The target is an ionisation energy of 5.213 eV ± 0.004 eV for LaYO3 (C2/m). The thickness of a film with (001) faces is varied, and each setting is evaluated with r2SCAN in the unnamed code. Calculations are available only at 5.7, 11.4, 17.2 and 22.9 Å.

The first run, at 22.9 Å, gave 5.232 eV. A value that was too high was obtained with the first run, which used an extreme setting. Settings on one side only are left to be tried. 11.4 Å was run next and yielded 5.212 eV. With this result inside the tolerance, the search was concluded after two runs.